# Identifying one of the crystals of space group C2/m with a specified band gap

Target for this search: a band gap of 5.2 eV, within 0.2 eV, among 15 crystals of space group C2/m. The candidates are calculated one by one with HSE06 in VASP 6.6.1. The structures used here are those obtained from a relaxation with PBEsol.

The mean atomic mass of each candidate, known beforehand, is given in the table below.

| candidate | mean atomic mass (u) |
|---|---|
| Sc2Ti2O7 | 27.06 |
| Y2Si2O7 | 31.45 |
| YIn2Cu3O6 | 50.43 |
| AgBiO2 | 87.21 |
| Cu3BiSe4 | 89.44 |
| Li2TaNbO6 | 38.37 |
| Na3In2CoO6 | 37.79 |
| Na2CdSnSe4 | 74.12 |
| LiO | 11.47 |
| VInCd2O6 | 48.66 |
| AlRuBi2O6 | 64.20 |
| AlFeSb2O6 | 42.23 |
| MgTa2O6 | 53.58 |
| Si6GeSnO16 | 25.66 |
| CaV2O6 | 26.44 |

Previous results for crystals of space group C2/m point to an opposing tendency, namely that a higher mean atomic mass mostly accompanies a smaller band gap. This informs the choice.

First, VInCd2O6 was calculated, giving 2.5 eV. The result falls short of the target. The next candidate is therefore Si6GeSnO16, whose mean atomic mass is lower at 25.66 u. Its result was 5.5 eV. The straight line through the two latest results met the target at a mean atomic mass of about 27.96 u, and Sc2Ti2O7, at 27.06 u, was the nearest candidate left. It gave 5.3 eV. This identifies the crystal in question, and no further candidates were examined.